# Search among crystals that contain aluminium for a target formation energy

Which of 14 crystals that contain aluminium has a formation energy of -0.338 eV/atom, within 0.040 eV/atom? The formation energy is calculated with PET-OMAD-S in UPET, one candidate at a time.

Values of the volume per atom from earlier calculations are collected below for all candidates.

```json
[
  {"candidate": "Al2PN", "structure": "P-4m2", "volume per atom (Å³)": 14.8},
  {"candidate": "Al7Ga", "structure": "P4/mmm", "volume per atom (Å³)": 16.2},
  {"candidate": "AlIn2Sb2P", "structure": "P3m1", "volume per atom (Å³)": 29.5},
  {"candidate": "Al5InSb6", "structure": "P31m", "volume per atom (Å³)": 29.9},
  {"candidate": "Al3PN2", "structure": "Imm2", "volume per atom (Å³)": 13.1},
  {"candidate": "HfAlTlP2", "structure": "P-4m2", "volume per atom (Å³)": 24.3},
  {"candidate": "Al5GaN6", "structure": "C2/m", "volume per atom (Å³)": 8.5},
  {"candidate": "TiAl2Ru", "structure": "F-43m", "volume per atom (Å³)": 14.3},
  {"candidate": "Al5As2P3", "structure": "I-4m2", "volume per atom (Å³)": 21.4},
  {"candidate": "Al7In", "structure": "P4/mmm", "volume per atom (Å³)": 17.4},
  {"candidate": "TiAl4", "structure": "I4/mmm", "volume per atom (Å³)": 16.1},
  {"candidate": "NbAl3", "structure": "I4/mmm", "volume per atom (Å³)": 15.7},
  {"candidate": "AlIn4As5", "structure": "R3m", "volume per atom (Å³)": 27.1},
  {"candidate": "Sc2V2AlGaAs2", "structure": "Pm", "volume per atom (Å³)": 16.2}
]
```

In earlier results for crystals that contain aluminium, crystals with a larger volume per atom mostly show a higher formation energy, and the candidates are chosen accordingly. The search begins with Al5GaN6, which gives -1.182 eV/atom. HfAlTlP2 follows, as its volume per atom of 24.3 Å³ is larger and the last result was too low. The result is -0.231 eV/atom. From a linear estimate through the last two results, the target lies near a volume per atom of 22.5 Å³. The closest remaining candidate is Al5As2P3, at 21.4 Å³, giving -0.509 eV/atom. Across three runs, the search did not find the wanted crystal. Going by the results and the guiding rule, its volume per atom ought to be between 21.4 Å³ and 24.3 Å³. None of the untried candidates is in that range. The closest result came from HfAlTlP2, at -0.231 eV/atom.